Among 12 crystals of three elements, a crystal with a minimum direct gap of 2.91 eV, within 0.10 eV, was sought. Candidates were calculated one after another using r2SCAN in the unnamed code. These calculations started from structures that had already been relaxed with rVV10. Each candidate is listed below with its mean atomic mass, which was known before the search.

| candidate | mean atomic mass (u) |
|---|---|
| AlB2P3 (Amm2) | 23.59 |
| AlB2As3 (Amm2) | 45.56 |
| MgSn3O4 (P4mm) | 55.55 |
| Cd2SeS (Amm2) | 83.96 |
| AlB2N3 (Amm2) | 15.10 |
| AlB2Sb3 (Amm2) | 68.98 |
| AlBN2 (Amm2) | 16.45 |
| GeSnTe2 (Pmn2_1) | 111.63 |
| AlBN2 (P3m1) | 16.45 |
| LuSBr (Pmmn) | 95.64 |
| B2PN (C2/m) | 16.65 |
| W2Te3Se (P3m1) | 138.24 |

Earlier results for crystals of three elements showed that those with a higher mean atomic mass mostly had a smaller minimum direct gap. This guided the choice of candidates.

1. For the first candidate, MgSn3O4, the calculated minimum direct gap was 2.14 eV.
2. The value was too low. The search moved to a lower mean atomic mass with AlB2P3 (23.59 u), which gave 1.18 eV.
3. The result for AlB2P3 moved away from the target, against the rule of thumb, so mean atomic mass was not all that counted. The search continued. Being too low, the value called for a crystal with a lower mean atomic mass. AlB2N3, at 15.10 u, was chosen and gave 2.95 eV.

This crystal was accepted as the one sought, which ended the search.